Which share of Sn replaced by Pb gives SnTe (rock salt) the volume per atom we want?

The task is to find the share of Sn replaced by Pb at which SnTe (rock salt) has a volume per atom of 32.918 Å³, within 0.100 Å³, using SevenNet-l3i5 calculations in SevenNet 0.13.0. The search is confined to 0, 25, 50, 75 and 100 %, as these are the only settings at which runs can be made.

The first run, at 25 %, gives 33.591 Å³. The value is above the target. With a single point the direction is unclear, so the next run is at 0 %, giving 32.961 Å³. That meets the target within the tolerance, so no further runs are needed.